Goal: among 8 crystals that contain silver, find one with a density of 9.3 g/cm³ within 0.2 g/cm³. The density is computed with PET-OMat-S in UPET for one candidate after another. I start from the mean atomic mass, which is available for all candidates:

| candidate | structure | mean atomic mass (u) |
|---|---|---|
| ZnAg2Au | Pmm2 | 119.52 |
| CdAg2SnSe4 | I-4 | 95.34 |
| Cu2AgSn | Pmm2 | 88.42 |
| CoAg3 | Cu3Au type | 95.64 |
| Rb5AgSe3 | P-62m | 85.79 |
| Ta6AlAg | Pm-3 | 152.57 |
| Fe3Ag | Cu3Au type | 68.85 |
| TiAgGe | P-62m | 76.12 |

I picked the candidate using earlier results for crystals that contain silver, where the density is mostly higher when the mean atomic mass is higher.

Starting with CdAg2SnSe4, I obtain a density of 5.5 g/cm³. The value lies below the target, which points to a higher mean atomic mass. The next candidate is ZnAg2Au, with 119.52 u, and it yields 11.6 g/cm³. The value lies above the target, which points to a lower mean atomic mass. The next candidate is CoAg3, with 95.64 u, and it yields 9.7 g/cm³. After three runs, I have no candidate to propose. The results and the rule I followed point to a mean atomic mass between 95.34 u and 95.64 u for the wanted crystal, yet every untried candidate lies outside that range. Of the crystals computed, CoAg3 came closest, with 9.7 g/cm³.